Calculations at the PBEsol level in Quantum ESPRESSO are used here to find at which biaxial strain in the (001) plane the volume per atom of K2PtCl6 (Fm-3m) equals 24.6 Å³, within 0.1 Å³. We can run the calculations at -2.25, -1.5, -0.75 and 0 %, and at no other settings.

The search begins at 0 %, which gives 25.3 Å³. Our value at this stage is too high, and stretching a crystal usually gives it more volume. The next setting is therefore -1.5 %, with a result of 24.9 Å³.

Using a straight line through the two latest results gives about -2.62 %, and the run at -2.25 %, the nearest setting, gives 24.6 Å³. Here the result falls within the tolerance around the target 24.6 Å³, and the search ends.